A search among crystals that contain barium for a prescribed elastic constant C44

Calculations with PBE, performed in VASP for one candidate at a time, are used to find which of 16 crystals that contain barium has an elastic constant C44 of 27.7 GPa to within 3.0 GPa. The mean nearest-neighbour distance of each candidate is known from earlier calculations and is listed below.

| candidate | mean nearest-neighbour distance (Å) |
|---|---|
| Ba2SnPbO6 (P4/mmm) | 2.29 |
| Ba2NbAlO6 (P4/mmm) | 2.15 |
| Ba2MgTeO6 (Fm-3m) | 2.17 |
| BaMg4Si3 (P4/mmm) | 2.78 |
| Ba2YbSbO6 (Fm-3m) | 2.23 |
| BaLiBi (P-62m) | 3.34 |
| BaNa2MgN2O8 (P-3) | 1.67 |
| BaSrZr2O6 (P4/mmm) | 2.27 |
| Ba2HfO4 (I4/mmm) | 2.27 |
| BaSe (rock salt) | 3.34 |
| Ba2ZrTiO6 (Fm-3m) | 2.20 |
| BaHg (CsCl type) | 3.64 |
| BaPbF4 (R-3m) | 2.62 |
| BaMg2Sb2 (P-3m1) | 3.05 |
| BaLiBi (P-6m2) | 3.14 |
| Ba2TaGaO6 (P4/mmm) | 2.16 |

The choice of candidates is guided by earlier results for crystals that contain barium, in which a larger mean nearest-neighbour distance mostly accompanies a lower elastic constant C44.

1. The first calculation, for BaNa2MgN2O8, gives 41.2 GPa.
2. The value is above the target. A larger mean nearest-neighbour distance is therefore sought, and Ba2NbAlO6 (2.15 Å) is calculated next, giving 117.4 GPa.
3. Contrary to expectation, the result for Ba2NbAlO6 moves away from the target. Since the mean nearest-neighbour distance does not account for everything, the search is continued. As the result exceeds the target, the next candidate should have a larger mean nearest-neighbour distance. BaHg, at 3.64 Å, is chosen and yields 14.8 GPa.
4. As the result falls short of the target, the next candidate should have a smaller mean nearest-neighbour distance. BaLiBi (P-62m), at 3.34 Å, is chosen and yields 22.8 GPa.
5. A linear estimate from the two latest results gives a mean nearest-neighbour distance of approximately 3.16 Å. Of the candidates not yet calculated, BaLiBi (P-6m2) lies nearest at 3.14 Å, and it yields 13.6 GPa.
6. For BaLiBi (P-6m2) the result departs from the target rather than approaching it. The mean nearest-neighbour distance therefore cannot be the sole guide, and further candidates are examined. Since the result is too low, the search moves to a smaller mean nearest-neighbour distance. The candidate BaMg2Sb2, whose mean nearest-neighbour distance is 3.05 Å, gives 26.3 GPa.

This crystal therefore meets the target of 27.7 GPa, and the search concludes after six runs.